The biaxial strain in the (001) plane at which MnIr (P4/mmm) reaches a target volume per atom

Which biaxial strain in the (001) plane yields a volume per atom of 13.480 Å³ (within 0.010 Å³) for MnIr (P4/mmm)? We answer with PET-OMat-S calculations in UPET. The set of possible settings consists of 0, +0.5, +1 and +1.5 % and nothing in between.

The search begins at 0 %, which gives 13.298 Å³. We know that stretching a crystal usually gives it more volume. With the current value too low, this points to +1 %, which yields 13.482 Å³. This matches the target 13.480 Å³ within the tolerance, so no further run is needed. The search uses two runs. Interpolating between the runs, exactly 13.480 Å³ would occur at about +0.989 %.